### Locating the share of Sb replaced by As at which AlGa2InSb4 (Cm) reaches a set lattice parameter b

The aim is to find the share of Sb replaced by As at which AlGa2InSb4 (Cm) has a lattice parameter b of 4.282 Å, to within 0.020 Å. Calculations use SevenNet-l3i5 in SevenNet 0.13.0. The available runs cover 0, 25, 50, 75 and 100 % and no other settings.

We start at 75 % and obtain 4.225 Å.

Too low, but a single run does not tell us the direction. At 50 % the result is 4.314 Å. Neither 50 % nor 75 % meets the tolerance, although the target of 4.282 Å lies between their results and the two settings are neighbours. The closest result is 4.314 Å, from 50 %. Drawing a straight line between both results gives about 59 % for the target.